### Target minimum direct gap: a search through crystals that contain oxygen

Of 11 crystals that contain oxygen, one was sought with a minimum direct gap of 1.65 eV, within 0.20 eV. The minimum direct gap was calculated candidate by candidate, using PBE0 in VASP 6.6.1. The crystal structures had been relaxed with PBEsol before these calculations. Known beforehand, the mean atomic mass of each candidate is listed below.

```
candidate,mean atomic mass (u)
PbTiO3 (I4/m),60.61
InCuW2O8 (P2),56.17
CdSnO3 (Pnma),55.82
ScInO3 (P3m1),41.55
LaScAl2O6 (Imm2),33.38
Ba2ZrTiO6 (Amm2),50.97
YScAl2O6 (P-3m1),28.38
CaHfSO2 (P4/mmm),56.53
PdO (P4_2/mmc),61.21
GaCuO2 (P6_3/mmc),41.32
Sr2ZrTiO6 (I4/m),41.03
```

Guide for the choice: in earlier results for crystals that contain oxygen, those with a higher mean atomic mass mostly had a smaller minimum direct gap. A first calculation on GaCuO2 gave a minimum direct gap of 4.57 eV. Too high, so a crystal with a higher mean atomic mass was taken next: PdO (mean atomic mass 61.21 u). It gave 1.67 eV. Its result lay within the tolerance, so this was the crystal looked for. The search ended after two runs.